Target: minimum direct gap of WS2 (single layer) equal to 1.75 eV, tolerance 0.01 eV. Variable: biaxial strain in its plane. Method: PBE. Program: VASP 6.6.1. Runs are available only at the following settings: 0, +0.5, +1 and +2 %.

At 0 %, the calculated value is 1.82 eV.

The initial run, at the outermost available setting, gave a value that is too high. One side of the range is left. +1 % is tried next and yields 1.69 eV.

A straight line through the last two runs reaches the target at about +0.54 %. The nearest available setting is +0.5 %, which gives 1.75 eV.

The search is terminated: the tolerance is satisfied after three runs.